At which pressure does the density of Ti2SnPbO6 (P4/mmm) come to 7.05 g/cm³, within 0.01 g/cm³? Calculations with PBE, run in VASP, are used to answer this. No settings other than 0, 1.5, 3, 4.5 and 6 GPa are available for runs.

The search begins at 0 GPa, which gives 6.93 g/cm³. So far the result is too low. It is known that pressure raises the density. The next setting was therefore 1.5 GPa, which gave 6.99 g/cm³. A straight line through the last two runs reaches the target at about 3.0 GPa. The nearest available setting, 3 GPa, gives 7.05 g/cm³. With this, the target of 7.05 g/cm³ is matched within the tolerance. The search ends here.